## Finding the biaxial strain in the (001) plane that gives Al2CoNi (Cmcm) the wanted density

For Al2CoNi (Cmcm), the task is to tune the biaxial strain in the (001) plane until the density is 6.065 g/cm³ to within 0.020 g/cm³. The calculations were done with MACE-MPA-0 in MACE 0.3.16. We can only run at -1, 0, +1 and +2 %, which means the closest match among those is the best we can report.

At 0 %, the first calculation comes out at 6.026 g/cm³. The current value is too low, and stretching a crystal usually lowers its density. That makes -1 % the sensible next step. It gave 6.107 g/cm³. That's where the search stops, with no setting inside the tolerance. The target, 6.065 g/cm³, lies between what -1 % and 0 % give, and those two are neighbours. 0 % is the closer of the pair at 6.026 g/cm³, and linear interpolation puts the crossing near -0.5 %.